### Search for the thickness of a film with (110) faces that yields a specified surface energy in PbS (rock salt)

The thickness of a film with (110) faces at which the surface energy of PbS (rock salt) reaches 0.65 J/m², within 0.01 J/m², is determined from calculations with PBEsol in VASP. Only the settings 6.3, 10.4, 14.6 and 18.8 Å could be sampled in the runs.

The search is started at 10.4 Å, which yields 0.55 J/m². The result falls short of the target. The direction of change cannot be inferred from one run alone, so a second run is made at 6.3 Å. It gives 0.65 J/m². The result therefore agrees with the target of 0.65 J/m² within the tolerance, so no further runs were made. In total, two runs were required.